# Searching crystals of space group P4/mmm for a wanted formation energy

The aim here is to find, among 10 crystals of space group P4/mmm, one with a formation energy of -2.628 eV/atom to within 0.100 eV/atom. Each candidate is calculated in turn using PBE in VASP.

The mean atomic mass is already known for each candidate and is listed below.

```
candidate  mean atomic mass (u)
TaGaSn2O6                    58
Y2AlFeO6                     36
ZnFeO2                       38
Ti2ZnPt                      89
SrCaHf2O6                    58
ZnHgS2                       83
LiTlBr2                      93
TiW                         116
Mg2NiAu                      76
PrMnGa3                      81
```

Earlier work on crystals of space group P4/mmm suggests a helpful rule for them: where the mean atomic mass is higher, the formation energy is mostly higher as well. This guides the choice.

The search opens with ZnFeO2, and its formation energy is -0.869 eV/atom.

The last result is too high, which points to a crystal with a lower mean atomic mass. For Y2AlFeO6, with 36 u, we get -2.684 eV/atom.

That settles it: this is the crystal the search set out to find.